So for Li2CuAgS2 (P-6m2), we're looking for the pressure where the mean nearest-neighbour distance comes out at 2.4491 Å, within 0.0040 Å. The runs are PBEsol, done in GPAW 26.7.0. We can't pick any setting we like. We can run at 0, 4, 8 and 12 GPa, and only there.

We start at 0 GPa. That gives 2.5175 Å. The last value was too high. We know pressure usually brings the atoms closer together. That tells us the side to search. 4 GPa is next, and it gives 2.4847 Å.

A linear estimate from the last two runs says about 8.3 GPa. Closest available is 8 GPa. It gives 2.4610 Å. That step went the right way, but not far enough. So we go further, to 12 GPa. We get 2.4413 Å. So the search ends without a match. The target is 2.4491 Å. It sits between 8 GPa and 12 GPa. There is no setting between those two. The best we have is 12 GPa, which gives 2.4413 Å. A linear estimate puts the target at about 10.4 GPa.